### Target mean nearest-neighbour distance of Zr2HfTiO8 (P-42m): search over strain along [001] under uniaxial stress

Runs with LDA in SIESTA 5.4.2 determine at which strain along [001] under uniaxial stress the mean nearest-neighbour distance of Zr2HfTiO8 (P-42m) comes to 1.9677 Å, within 0.0009 Å. The settings open to calculation are -3, -2, -1 and 0 %, and no others.

The first run, at 0 %, gives 1.9795 Å. The current value is too high. It is known that stretching a crystal usually moves its atoms apart. The next setting is therefore −1 %, giving 1.9734 Å.

Taking the last two runs as a straight line, the target falls at about −1.9 %. The closest setting available, −2 %, yields 1.9678 Å. This meets the target within the tolerance. The search ends after three runs.